### Search over strain along [100] under uniaxial stress for a specified density of BiO2 (C2/c)

This memo sets out a search for the strain along [100] under uniaxial stress giving BiO2 (C2/c) a density of 9.478 g/cm³ within 0.005 g/cm³, using PBEsol calculations in the unnamed code. Runs are limited to -2.4, -1.6, -0.8 and 0 %, and no intermediate settings are available.

At -2.4 % the result is 9.545 g/cm³. The value so far is too high. Since stretching a crystal usually lowers its density, the next setting is -0.8 %, on the side this indicates. It gives 9.476 g/cm³.

This meets the target of 9.478 g/cm³ within tolerance. The search is complete after two runs. Interpolated between runs, the setting for exactly 9.478 g/cm³ is approximately -0.846 %.